# Biaxial strain in the (001) plane as a control on the maximum zone-centre phonon frequency without LO shift of SnSiO4 (Cmmm)

At which biaxial strain in the (001) plane would the maximum zone-centre phonon frequency without LO shift of SnSiO4 (Cmmm) come to 837.48 cm⁻¹, within 2.00 cm⁻¹? We answered this with PBEsol runs in GPAW. The available runs covered -1.5, -1, -0.5 and 0 % and no other settings.

At 0 %, the first result was 827.37 cm⁻¹. Because the first run, at an extreme setting, already gave a value that was too low, the search could only move in one direction. -1 % came next and gave 847.85 cm⁻¹. From a straight line through the last two points, the target lay at about -0.49 %. The run at -0.5 %, the nearest setting, gave 837.50 cm⁻¹. The value was within the tolerance, which ended the search.